The task is to find the pressure at which NiCu2Ag3Sn2 (R3m) has a mean nearest-neighbour distance of 2.6566 Å, to within 0.0050 Å. The calculations use PBEsol in VASP. Only the following settings are available for runs: 0, 4, 8 and 12 GPa.

We begin at 8 GPa and obtain 2.6267 Å. Our current result is too low. We know that pressure usually brings the atoms closer together, and this tells us to move to 0 GPa. There the value is 2.6721 Å. The linear estimate from the last two runs is about 2.7 GPa. The nearest setting we can use is 4 GPa, and it yields 2.6481 Å. We are left with two neighbouring settings, 0 GPa and 4 GPa, whose results bracket the target of 2.6566 Å without either falling within the tolerance. The closer result belongs to 4 GPa: 2.6481 Å. A straight line through both results meets the target at about 2.6 GPa.